Goal: find the biaxial strain in the (001) plane at which ZnCd3S4 (P-43m) has a strain normal to the plane of 1.3 %, within 0.1 %. We use PET-OMat-S calculations in UPET 0.3.1. Values are available at -1, -0.5, +0.5 and +1 %. Other settings have no entries.

The search begins at +1 %, with a result of -1.3 %. The last value was too low. It is known that a crystal that is stretched in a plane usually gets thinner across it. The next run therefore uses -0.5 %, and the result is 0.7 %. Drawing a straight line through the last two results puts the target near -0.95 %. The closest setting we can use is -1 %. The result is 1.3 %. That is within the tolerance. In total the search took three runs.